# Adjusting the density of CaTe (rock salt) by varying the share of Ca replaced by Pb

We look for the share of Ca replaced by Pb that brings the density of CaTe (rock salt) to 8.22 g/cm³ within 0.20 g/cm³, calculating with PET-OMAD-S in UPET. Within this protocol, a run can be made at each of 0, 25, 50, 75 and 100 %, and at no setting outside this list.

We begin at 75 %, which yields 7.37 g/cm³. A second run at 100 % is needed, as the value is too low and one point alone cannot show which way to go. It yields 8.32 g/cm³. The deviation from the target is now within the tolerance. The search therefore ends after two runs.